We ask at which biaxial strain in its plane the density of states near the Fermi level of TaS2 (single layer) reaches 0.61 states/eV per atom within 0.01 states/eV per atom, and answer this with r2SCAN calculations in GPAW 26.7.0. We compute this quantity only at 0, +0.75, +1.5 and +3 %.

A first calculation at +0.75 % gives 0.53 states/eV per atom. A second run at +3 % gives 0.61 states/eV per atom. It is needed because the first value is too low and one run does not show which way to move. This run satisfies the tolerance and completes the search.